Which of 8 crystals of space group Cmmm that contain oxygen has a degree of spin polarisation near the Fermi level of 98.1 %, within 2.0 %? To find out, we calculate the degree of spin polarisation near the Fermi level with PBEsol in Quantum ESPRESSO 7.5 for one candidate after another. All crystal structures were first relaxed with PBE, and the calculations were then done on those structures.

Each candidate's mean atomic mass is known in advance and appears in the table below.

| candidate | mean atomic mass (u) |
|---|---|
| NbVO4 | 34.6 |
| HfVO4 | 48.9 |
| TaNiO4 | 50.6 |
| VGeO4 | 31.3 |
| VWO4 | 49.8 |
| NbRuO4 | 43.0 |
| TiVO4 | 27.1 |
| TiTaO4 | 48.8 |

For crystals of space group Cmmm that contain oxygen, earlier results suggest that a higher mean atomic mass usually comes with a lower degree of spin polarisation near the Fermi level, and the search follows this.

1. The first candidate is TiTaO4, whose degree of spin polarisation near the Fermi level comes out at 41.8 %.
2. The value lies below the target. The next candidate, VGeO4, has a lower mean atomic mass of 31.3 u and yields 90.0 %.
3. A straight line through the last two results puts the target at a mean atomic mass of about 28.4 u. Of the remaining candidates, TiVO4 comes nearest (27.1 u), and it gives 98.9 %.

That matches the target of 98.1 %, so this crystal is the one sought.